### Sc2GeTe2Se2 (Imm2): setting the density by strain along [001] under uniaxial stress

The task for Sc2GeTe2Se2 (Imm2) is to find the strain along [001] under uniaxial stress that brings its density to 5.137 g/cm³, within 0.008 g/cm³, using PBE calculations in CP2K. Only -3, -2, -1 and 0 % are available as settings for the runs.

Starting point -1 % yields 5.116 g/cm³. Because stretching a crystal usually lowers its density, a value that is too low means stepping toward -2 %. Result: 5.154 g/cm³. Neither -2 % nor -1 % comes within tolerance of the target, although the two neighbours bracket 5.137 g/cm³. Of the two, -2 % is closer, at 5.154 g/cm³. By linear interpolation the target would sit at about -1.6 %.